# Finding a crystal with a target band gap among crystals that contain tin

Goal: find, among 11 crystals that contain tin, one with a band gap of 1.477 eV (±0.100 eV). Each candidate is calculated in turn with HSE06 in PySCF. The structures were relaxed with r2SCAN beforehand.

Candidates and their known mean atomic mass:

| candidate | mean atomic mass (u) |
|---|---|
| KSnP (P6_3mc) | 62.93 |
| SnSiO4 (Cmmm) | 35.13 |
| SiSn (P-6m2) | 73.40 |
| Ge2Sn2TeSe3 (P4/mmm) | 93.40 |
| SnPb3Te4 (Cmmm) | 156.34 |
| Ba3SnO (Pm-3m) | 109.34 |
| SnPb2Se3 (P-3m1) | 128.34 |
| HfSnO4 (P-4m2) | 60.20 |
| SnS (Pnma) | 75.38 |
| CdSnP2 (I-42d) | 73.27 |
| Si5Ge2Sn (Amm2) | 50.55 |

Earlier results for crystals that contain tin show that a higher mean atomic mass mostly goes with a smaller band gap, which guides the choice here. CdSnP2 goes first and gives a band gap of 1.077 eV. As the value fell short of the target, KSnP, whose mean atomic mass is lower at 62.93 u, was calculated next and gave 1.462 eV. That is the one, so no further candidates need to be checked.